This search looks for the biaxial strain in the (110) plane that brings the minimum optical phonon frequency of NbP (I4_1md) to 131 cm⁻¹, with a tolerance of 1 cm⁻¹, using SevenNet-0 calculations run in SevenNet. The available settings for this search are -3, -1.5, 0, +1.5 and +3 %, so the answer has to be taken from these alone.

The initial setting is +3 %, and it gives 111 cm⁻¹. With the first run at the extreme setting and its value too low, there is no room to move outward. The search proceeds with 0 % and obtains 128 cm⁻¹. The direction was right and the step too short. A run further on, at -1.5 %, gives 131 cm⁻¹. The result is close enough to the target of 131 cm⁻¹, and the search stops after three runs.